Finding the pressure that gives LaTiO3 (P-3m1) a chosen volume per atom

For LaTiO3 (P-3m1), we search for the pressure that brings the volume per atom to 12.686 Å³, allowing a deviation of 0.040 Å³. All runs use SevenNet-0 in SevenNet. Only the following settings are available for runs: 0, 2.5, 5 and 10 GPa.

We begin at 0 GPa and obtain 13.161 Å³.

The value so far is too high. Since pressure lowers the volume per atom, the next setting should be 2.5 GPa. The run at 2.5 GPa gives 12.914 Å³.

If the value changes linearly, the target lies at about 4.8 GPa. So we take 5 GPa, the nearest setting, and find 12.692 Å³.

This result is close enough to the target of 12.686 Å³, and we stop here after three runs.